**Finding a crystal with a given Young's modulus among crystals of space group Cmcm that contain oxygen**

The task was to identify, among 14 crystals of space group Cmcm that contain oxygen, a crystal with a Young's modulus of 56.15 GPa ± 6.00 GPa. I calculated candidates one by one using SevenNet-0 in SevenNet. From earlier calculations I already have the formation energy for every candidate, as shown in the following table.

```
candidate	formation energy (eV/atom)
Sc2SnO5	-2.867
MgZr2O5	-3.187
Y3NbO7	-3.300
LiTaO3	-2.602
CaRuO3	-1.823
CdAl2O4	-2.386
Al2SnO5	-2.468
NaLiH4Cl2O2	-1.402
TiAl2O5	-3.057
MgHf2O5	-3.360
BaSO4	-2.274
Ca4BiSbO	-1.588
Ti2AlO5	-3.017
LaY2NbO7	-3.331
```

I guide the choice by a trend seen in earlier results for crystals of space group Cmcm that contain oxygen: those with a higher formation energy mostly have a lower Young's modulus. Starting candidate: NaLiH4Cl2O2, result 26.36 GPa. The result is below the target. Next came CaRuO3, with a lower formation energy of -1.823 eV/atom, which gave 144.95 GPa. Linear estimate: formation energy of about -1.508 eV/atom. Nearest remaining candidate: Ca4BiSbO, -1.588 eV/atom. Result: 52.14 GPa. This is the crystal the search was meant to find, and no further candidates need checking.